For SiC (wurtzite), the share of C replaced by Ge required for a lattice parameter c of 5.64 Å within 0.07 Å is located by successive mBEEF runs in VASP. Calculations are available only at the following settings: 0, 16.7, 50, 83.3 and 100 %.

The first setting, 100 %, yields 6.44 Å.

An extreme setting was tried first. Its result was too high, which leaves only the settings on one side of it. Of these, 83.3 % is run next and gives 6.17 Å.

From a straight line through the last two runs, the target lies at about 51 %. The run at 50 %, the closest available setting, gives 5.68 Å.

As this is within tolerance of the target value, no further runs are needed.

All runs described above are listed below in the order performed.

| share replaced (%) | c (Å) |
|---|---|
| 100 | 6.44 |
| 83.3 | 6.17 |
| 50 | 5.68 |